The question here is which strain along [001] under uniaxial stress gives InH2F (P4/mmm) a transverse strain of 0.094 %, to within 0.009 %. Calculations with PET-OMat-S, run in UPET 0.3.1, are used to answer it. We can perform runs at -1.5, -0.75, +0.75 and +1.5 %, but at no other settings.

We begin at -0.75 %, which yields 0.045 %. So far the result is too low. It is known that a crystal that is stretched in one direction usually shrinks across it. The search therefore continues with -1.5 %, and the calculation returns 0.098 %. That is within the tolerance, and no further run is needed.